### Selecting by ionisation energy among films with (100) faces

I sought, among 14 films with (100) faces, a crystal with an ionisation energy of 5.70 eV within 0.10 eV. The ionisation energy was computed with HSE06@PBE in GPAW 26.7.0, one candidate at a time. The geometries come from an earlier relaxation with PBEsol.

Earlier calculations provide the band gap of every candidate, and I collect them here.

```json
[
  {"candidate": "Si3Ge(100)", "crystal structure": "Pmn2_1", "film": "11.6 Å, H-capped", "band gap (eV)": 1.57},
  {"candidate": "BaIF(100)", "crystal structure": "P4/nmm", "film": "11.5 Å", "band gap (eV)": 4.52},
  {"candidate": "HfO2(100)", "crystal structure": "–", "film": "10 Å, O at the surface", "band gap (eV)": 5.98},
  {"candidate": "ZrGeO4(100)", "crystal structure": "C2/m", "film": "5.6 Å", "band gap (eV)": 5.32},
  {"candidate": "K2PtH4(100)", "crystal structure": "I4/mmm", "film": "14.2 Å", "band gap (eV)": 3.65},
  {"candidate": "SiO2(100)", "crystal structure": "rutile", "film": "18.9 Å", "band gap (eV)": 6.67},
  {"candidate": "Al2B3N5(100)", "crystal structure": "C2", "film": "9.4 Å", "band gap (eV)": 4.95},
  {"candidate": "MgPbO2(100)", "crystal structure": "P4/nmm", "film": "8.0 Å", "band gap (eV)": 2.81},
  {"candidate": "TeSe5(100)", "crystal structure": "C2", "film": "15.8 Å", "band gap (eV)": 0.89},
  {"candidate": "AlGaAg2As2I2(100)", "crystal structure": "C2", "film": "9.2 Å", "band gap (eV)": 1.17},
  {"candidate": "ZnSiN2(100)", "crystal structure": "Pna2_1", "film": "7.9 Å", "band gap (eV)": 3.46},
  {"candidate": "SnPb3Te2Se2(100)", "crystal structure": "C2/m", "film": "21.6 Å", "band gap (eV)": 0.49},
  {"candidate": "Ga2InAs2P(100)", "crystal structure": "Imm2", "film": "6.1 Å", "band gap (eV)": 0.86},
  {"candidate": "Ga5SbAs4(100)", "crystal structure": "Imm2", "film": "8.2 Å", "band gap (eV)": 1.49}
]
```

For films with (100) faces, previous results indicate that the ionisation energy is mostly higher when the band gap is larger. This tells me which candidate to take next.

I began with Al2B3N5(100), for which the ionisation energy comes out as 6.52 eV. As the value is too high, I went on to K2PtH4(100), whose band gap of 3.65 eV is smaller. The calculation gives 5.88 eV. The straight line through the previous two points meets the target at a band gap near 3.28 eV. I chose ZnSiN2(100), at 3.46 eV, as the nearest remaining candidate and found 6.57 eV. The result for ZnSiN2(100) does not follow the rule of thumb and lies further from the target. The band gap is therefore not the only factor, and I continue. Since the value exceeds the target, the next candidate should have a smaller band gap. I chose MgPbO2(100) (2.81 eV) and obtained 5.67 eV. That matches the target of 5.70 eV, and the search among the crystals is complete.